# Determination of the biaxial strain in the (001) plane that gives Ga2CdGeN4 (I-4) a specified strain normal to the plane

The objective is a strain normal to the plane of -0.90 % for Ga2CdGeN4 (I-4), to within 0.20 %, by adjusting the biaxial strain in the (001) plane. Each run is a PBEsol calculation in VASP. Only the following settings can be evaluated: -1.5, -0.75, +0.75 and +1.5 %.

At -0.75 %, the initial run gives 0.84 %. At this stage the result is too high. It is known that a crystal that is stretched in a plane usually gets thinner across it. The search therefore moves to +0.75 %, where the value is -0.86 %. This satisfies the tolerance, and the search is concluded.